The task is to find the thickness of a film with (110) faces at which Au (bcc) has a work function of 5.24 eV, to within 0.01 eV. The calculations use PBE in Quantum ESPRESSO. Keep in mind that runs exist only for 4.7, 7, 9.3 and 11.7 Å, so the answer must be one of these settings.

Run one is made at 4.7 Å. It gives 5.35 eV. The search began at one boundary of the settings, where the value proved too high. Moving to the only side left, it tries 9.3 Å and finds 5.22 eV. The target lies between the results at 4.7 Å and 9.3 Å, so the next run is at 7 Å, between the two. It gives 5.25 eV. Since this lies within the tolerance, the search is finished.